This exercise finds the pressure giving GaAs (zinc blende) a change in volume per atom of -2.9 %, within 0.3 %. All runs are PBEsol calculations in Quantum ESPRESSO. Only the settings 2, 4, 6 and 8 GPa are available for runs.

Starting at 8 GPa gives -9.0 %.

The first result, taken at an end of the range, was too low. This leaves only one direction open. Running with 4 GPa gives -5.1 %.

From the last two runs, a linear estimate gives roughly 1.7 GPa. The nearest setting is 2 GPa, with a result of -2.8 %.

The result lies within the tolerance, and the target of -2.9 % is met after three runs.